The question addressed here is at which thickness of a film with (100) faces the ionisation energy of GeO2 (rutile) reaches 8.314 eV, within 0.010 eV, and it is answered by PBE+D3(BJ) calculations in Quantum ESPRESSO. Before these calculations were carried out, the crystal structures had been relaxed with a different method, PBE. Calculations are available only at 4.5, 6.7, 9 and 11.2 Å, so the answer can be given only in terms of these settings.

Starting at 9 Å, the first run returns 8.379 eV.

This value is above the target, and to find out which way to proceed a second run is made at 6.7 Å, which gives 8.444 eV.

Since the step went in the wrong direction, a run on the opposite side, at 11.2 Å, follows. It gives 8.318 eV.

Since this agrees with the target of 8.314 eV within the tolerance, no further runs are needed.